This search looks for the share of Ge replaced by Si that gives TiVGe2 (Pmm2) a mean nearest-neighbour distance of 2.6100 Å ± 0.0040 Å. The runs are made with PBE in CP2K. Runs are possible only at 0, 25, 50, 75 and 100 %.

The first run is at 50 % and gives 2.6184 Å.

The value is too high. A single run gives no direction, so the next try is at 0 %. The result is 2.6698 Å.

That moved away from the target. So the search turns to the other side, at 100 %, which gives 2.5944 Å.

The linear estimate from the last two runs is about 79 %. The next run uses the nearest available setting, 75 %, and gives 2.6084 Å.

This is within the tolerance. The search ends.

The table lists each run described above, in order.

| share replaced (%) | mean nearest-neighbour distance (Å) |
|---|---|
| 50 | 2.6184 |
| 0 | 2.6698 |
| 100 | 2.5944 |
| 75 | 2.6084 |